Which biaxial strain in the (11-20) plane gives Si4SnC5 (R3m) the wanted density

I search for the biaxial strain in the (11-20) plane at which the density of Si4SnC5 (R3m) comes to 4.241 g/cm³, accepting a deviation of 0.010 g/cm³. Each run is a PET-OMAD-S+D3(BJ) calculation in UPET. Runs are only possible at 0, +1.2, +2.4 and +3.6 %.

Starting at 0 %, I get 4.317 g/cm³.

The result is too high. I know that stretching a crystal usually lowers its density, so the next setting is +1.2 %. It gives 4.235 g/cm³.

The result lies within the tolerance, and I end the search.